Among 11 films with (11-20) faces that contain tellurium, we look for a work function of 3.900 eV within 0.010 eV, calculating one candidate after another with PBEsol in VASP.

Earlier calculations give the mean nearest-neighbour distance of each candidate:

| candidate | crystal structure | film | mean nearest-neighbour distance (Å) |
|---|---|---|---|
| AlCuTe2(11-20) | R-3m | 5.9 Å | 2.6913 |
| PdTe2(11-20) | CdI2 type | 8.1 Å | 2.6414 |
| GaInTe2(11-20) | R-3m | 8.4 Å | 2.7945 |
| MnPdTe2(11-20) | P-3m1 | 6.2 Å | 2.6419 |
| NiTeSe(11-20) | P3m1 | 7.4 Å | 2.3664 |
| ZrTe(11-20) | NiAs type | 3.7 Å | 2.9058 |
| In2TeSe(11-20) | R-3m | 6.4 Å | 2.8782 |
| AuAsTe2(11-20) | P3m1 | 9.4 Å | 2.6205 |
| In3TeSeS(11-20) | P3m1 | 4.1 Å | 2.6774 |
| PtTeSe(11-20) | P3m1 | 5.9 Å | 2.5102 |
| PdPtTe2(11-20) | P-3m1 | 10.5 Å | 2.6757 |

In earlier results for films with (11-20) faces that contain tellurium, the mean nearest-neighbour distance and the work function mostly moved in opposite directions, with a larger mean nearest-neighbour distance matching a smaller work function. This informs which candidate comes next.

The first result, for AlCuTe2(11-20), is 4.512 eV. The result exceeds the target. We move to a larger mean nearest-neighbour distance and take ZrTe(11-20) (2.9058 Å), which yields 3.899 eV. With this, the crystal that was looked for is found.